The aim here is to find the biaxial strain in the (010) plane at which Zr2TiPb3O9 (Pm) attains a minimum direct gap of 3.09 eV, to within 0.01 eV. The answer comes from calculations with r2SCAN, run in VASP. Calculations are available only at the following settings: -1.6, -0.8, 0, +0.8 and +1.6 %.

The search begins at 0 %, where the result is 3.17 eV. Too high, then, though one run cannot tell which way to adjust. A second run at −1.6 % produces 3.09 eV. The value is acceptably close to 3.09 eV, and no further runs are required.